## Setting the strain normal to the plane of MgZn2O3 (Cm) by biaxial strain in the (001) plane

Objective: find the biaxial strain in the (001) plane at which the strain normal to the plane of MgZn2O3 (Cm) reaches −0.93 %, within 0.20 %. Method: LDA calculations in VASP 6.6.1. Runs are available only at the following settings: -1.6, -0.8, +0.8 and +1.6 %.

A first calculation at −1.6 % returns 1.71 %. Status: too high. Because a crystal that is stretched in a plane usually gets thinner across it, the search moves to +0.8 %, which yields −0.90 %. This satisfies the tolerance, so no further runs are needed. Total: two runs.